Which of the films that contain germanium has the wanted band gap

Which of 9 films that contain germanium has a band gap of 2.78 eV, to within 0.10 eV? I answer it with r2SCAN in VASP 6.6.1, one candidate after another. We already have the mean nearest-neighbour distance for every candidate from earlier calculations. They are:

```
candidate      crystal structure    film  mean nearest-neighbour distance (Å)
CdGeP2(110)                I-42d   6.1 Å                                2.340
CoPtSiGe(100)             Pmn2_1   3.5 Å                                2.310
CdGeO3(11-20)               R-3c   7.9 Å                                1.928
SiGeO4(001)                   C2  19.0 Å                                1.644
GeO2(101)                 rutile   7.3 Å                                1.786
NiPdSiGe(100)             Pmn2_1   8.3 Å                                2.330
SiGe2C(11-20)               P3m1   3.5 Å                                1.970
TiGeO4(100)              P-42_1m   4.6 Å                                1.814
Ca2GeSn(010)                Amm2   9.3 Å                                2.896
```

I let earlier results for films that contain germanium guide the choice. In those, the band gap is mostly smaller where the mean nearest-neighbour distance is larger. For CdGeO3(11-20), the first candidate, the band gap comes out at 1.50 eV. The result falls short, so a crystal with a smaller mean nearest-neighbour distance comes next. For SiGeO4(001) (1.644 Å) I get 3.66 eV. The linear estimate from the last two results points to a mean nearest-neighbour distance of about 1.760 Å. GeO2(101) is nearest among those left, with 1.786 Å, and comes out at 2.83 eV. This meets the target 2.78 eV within the tolerance, and the search ends with this crystal.